Among 11 crystals of four elements, the search looks for one with a band gap of 1.8 eV (within 0.1 eV). Each candidate is calculated separately with LDA in VASP 6.6.1. All crystal structures in this set come from an earlier relaxation with r2SCAN.

The table below lists the mean atomic mass of each candidate, which was known before the search began.

| candidate | mean atomic mass (u) |
|---|---|
| Y3Sc2InSb6 (P3m1) | 100 |
| V2GaBiO8 (P-1) | 42 |
| Sr2Sb2S3O2 (C2/m) | 61 |
| CoNiSiGe (Pmc2_1) | 55 |
| Sc2AlGaN4 (I-4) | 30 |
| Mg2Zn2CdS5 (Imm2) | 45 |
| ZrCdCu2Te4 (Aem2) | 105 |
| AlGa3As3P (Pmm2) | 61 |
| Ca2TaSnO6 (P4/mmm) | 48 |
| Sr3ZrHf2O9 (P4/mmm) | 57 |
| Mg2Zn2CdSe5 (Imm2) | 69 |

Among crystals of four elements, earlier results suggest that the band gap mostly falls as the mean atomic mass rises. The search uses this to choose the next candidate. The search starts with ZrCdCu2Te4, whose band gap turns out to be 0.0 eV. That is below the target. The next candidate therefore has a lower mean atomic mass: Mg2Zn2CdSe5, at 69 u, which gives 1.2 eV. By a linear estimate from the last two results, the target corresponds to a mean atomic mass near 51 u. The closest remaining candidate is Ca2TaSnO6 (48 u), which yields 0.0 eV. With Ca2TaSnO6, the result went the wrong way. This shows that the mean atomic mass is not the only factor, and the search continues from here. To bring the result up, the search picks a crystal with a lower mean atomic mass: Sc2AlGaN4 (30 u). It gives 2.6 eV. A linear estimate from the last two results places the target near a mean atomic mass of 36 u. The closest remaining candidate is V2GaBiO8, at 42 u. It gives 1.8 eV. This crystal meets the target of 1.8 eV, which ends the search.